Tuning the in-plane stress of Ti2NbMoS8 (C2/m) by biaxial strain in the (100) plane

This section asks which biaxial strain in the (100) plane gives Ti2NbMoS8 (C2/m) an in-plane stress of 0.5 GPa, within 0.1 GPa, and answers it with PBEsol calculations in VASP. Calculations can be done at -1, -0.5, +0.5 and +1 % and at no other setting.

The search begins at +1 %, with a result of 1.0 GPa.

It is known that more stretching needs more tensile stress. With the current value too high, the search continues at +0.5 %, which yields 0.5 GPa.

This agrees with 0.5 GPa to within the tolerance, and the search is complete.